For BN (P6_3/mmc), which biaxial strain in the (0001) plane gives a volume per atom of 8.625 Å³? A result within 0.010 Å³ counts. We find out with LDA in Quantum ESPRESSO. Pick from -0.5, 0, +0.5 and +1 %. Those are the only settings we can run.

At 0 %, the first run gives 8.724 Å³.

The last value was too high. Since stretching a crystal usually gives it more volume, the right move is toward −0.5 %. The result there is 8.628 Å³.

This is close enough to the target of 8.625 Å³, and we stop after two runs.